Calculations with PET-OMAD-S, performed in UPET 0.3.1, are used to find the pressure at which Ta5W2C7 (R-3m) has a density of 15.21 g/cm³, allowing a deviation of 0.02 g/cm³. Calculations are available only at the settings 0, 2.5, 5 and 10 GPa.

The search begins at 10 GPa, where the result is 15.41 g/cm³.

It is established that pressure raises the density. Since the value so far is too high, the search moved to 5 GPa, where the calculation gave 15.20 g/cm³.

This meets the target of 15.21 g/cm³ within the tolerance, and the search concludes after two runs.